A wanted density and where to find it among crystals that contain aluminium

We now ask which of 11 crystals that contain aluminium has a density of 8.06 g/cm³, within 0.10 g/cm³, calculating the density for one candidate at a time with r2SCAN+rVV10 in VASP 6.6.1.

For each candidate the mean atomic mass is already known, as the following table shows.

```
candidate    structure  mean atomic mass (u)
Al3As2P          I-4m2                 43.63
Al2PN           P4/mmm                 24.74
AlBN2               Cm                 16.45
Al2GaSbAs2        P3m1                 65.88
Al2B4PN5            Cm                 16.52
Al3Ir       Cu3Au type                 68.29
Al3InB2N6           Cm                 25.12
Al3SbAsP          P3m1                 51.43
Al2Ru           I4/mmm                 51.68
AlSiS             R-3m                 29.04
Al2PbB2O7          R32                 32.90
```

Our choice is guided by earlier results for crystals that contain aluminium, in which a higher mean atomic mass mostly went along with a higher density.

1. Beginning with Al3InB2N6, we find a density of 3.60 g/cm³.
2. Since the value is too low, the search turns to a higher mean atomic mass, choosing Al2GaSbAs2 (65.88 u). It gives 4.41 g/cm³.
3. To raise the result, a candidate with a higher mean atomic mass is selected: Al3Ir (68.29 u), giving 8.02 g/cm³.

This crystal thus meets the target of 8.06 g/cm³ within the tolerance, and the search is complete after three runs.